MgCl2 (single layer), maximum zone-centre phonon frequency without LO shift. Want 394.85 cm⁻¹, within 0.80 cm⁻¹. Will scan biaxial strain in its plane. r2SCAN calculations in VASP. Settings are limited to -0.5, 0, +0.5 and +1 %. Other values cannot be run.

Initial setting 0 %. Got 400.80 cm⁻¹. Over the target. A second setting is needed, +0.5 %. Result is 396.54 cm⁻¹. Good direction. Not enough. Tried +1 %: 392.34 cm⁻¹. No setting meets the target. The target of 394.85 cm⁻¹ lies between the results for +0.5 % and +1 %. Neither result is within the tolerance. The closest is +0.5 %, with 396.54 cm⁻¹. A straight line between the two results reaches 394.85 cm⁻¹ at about +0.70 %.